Determination of the pressure that sets the Fermi velocity of SiPbAsP (R3m)

This section determines the pressure for which SiPbAsP (R3m) has a Fermi velocity of 10.445 ×10⁵ m/s, with a tolerance of 0.040 ×10⁵ m/s. The calculations were done with VASP 6.6.1 at the r2SCAN+rVV10 level. The calculations were performed on structures previously relaxed with rev-vdW-DF2. Permitted settings for the runs: 0, 2, 4 and 8 GPa.

The first run, at 8 GPa, gives 11.223 ×10⁵ m/s.

Because the first run was made at an end setting and gave a value above the target, the search can continue on one side only. The next run uses 2 GPa and gives 10.634 ×10⁵ m/s.

A straight line through the last two points meets the target at about 0.1 GPa, so the next run is at 0 GPa, the nearest available setting. It gives 10.464 ×10⁵ m/s.

The result is within the tolerance, so no further runs are needed. Total: three runs.